To locate the biaxial strain in the (0001) plane that brings the volume per atom of PbSb2Te4 (R-3m) to 33.7 Å³ (tolerance 0.1 Å³), we carried out a series of r2SCAN+rVV10 calculations with VASP. Calculations are available only at the following settings: 0, +1.5, +3 and +4.5 %.

At 0 %, the calculation gives 33.3 Å³. Because stretching a crystal usually gives it more volume, a value that is too low indicates on which side the target lies. The next run was therefore made at +3 % and yielded 34.1 Å³. From a linear estimate based on the last two runs, the target should be reached near +1.5 %. The run at +1.5 %, the nearest available setting, gives 33.8 Å³. The tolerance is thus satisfied, and the search terminates after three runs.